**Search over pressure for a target lattice parameter b of Si5Ge3 (Cmm2)**

Which pressure gives Si5Ge3 (Cmm2) a lattice parameter b of 7.7719 Å, to within 0.0080 Å? This is determined by calculations with PBE in GPAW 26.7.0. The choice of setting is restricted to 0, 2, 4 and 6 GPa.

Starting at 0 GPa gives 7.8900 Å. Because pressure usually shortens the lattice parameters, a value that is too high calls for a move toward 4 GPa. That run gives 7.7710 Å. This is within the tolerance, and the search ends after two runs.